## Picking, from crystals with the zinc-blende structure, a crystal with a chosen elastic constant C11

Problem: which of 12 crystals with the zinc-blende structure has an elastic constant C11 of 183 GPa, within 10 GPa? The elastic constant C11 is calculated for one candidate at a time with r2SCAN+rVV10 in VASP. Earlier calculations give the following values of mean nearest-neighbour distance for the candidates.

```json
[
  {"candidate": "InBi", "mean nearest-neighbour distance (Å)": 2.91},
  {"candidate": "SiC", "mean nearest-neighbour distance (Å)": 1.88},
  {"candidate": "CdS", "mean nearest-neighbour distance (Å)": 2.54},
  {"candidate": "SnC", "mean nearest-neighbour distance (Å)": 2.18},
  {"candidate": "BP", "mean nearest-neighbour distance (Å)": 1.96},
  {"candidate": "AlSb", "mean nearest-neighbour distance (Å)": 2.67},
  {"candidate": "HgS", "mean nearest-neighbour distance (Å)": 2.56},
  {"candidate": "ZrC", "mean nearest-neighbour distance (Å)": 2.20},
  {"candidate": "InSb", "mean nearest-neighbour distance (Å)": 2.83},
  {"candidate": "InN", "mean nearest-neighbour distance (Å)": 2.16},
  {"candidate": "HgTe", "mean nearest-neighbour distance (Å)": 2.83},
  {"candidate": "GaN", "mean nearest-neighbour distance (Å)": 1.95}
]
```

Here we rely on earlier results for crystals with the zinc-blende structure, in which a larger mean nearest-neighbour distance mostly goes together with a lower elastic constant C11.

To start, we take HgTe, which gives 52 GPa. As the value falls short of the target, the next candidate should have a smaller mean nearest-neighbour distance. This is CdS, at 2.54 Å, which gives 74 GPa. Too low, then. Next is ZrC, whose mean nearest-neighbour distance of 2.20 Å is smaller, and it yields 184 GPa. That result matches the target of 183 GPa, and the search stops after three runs.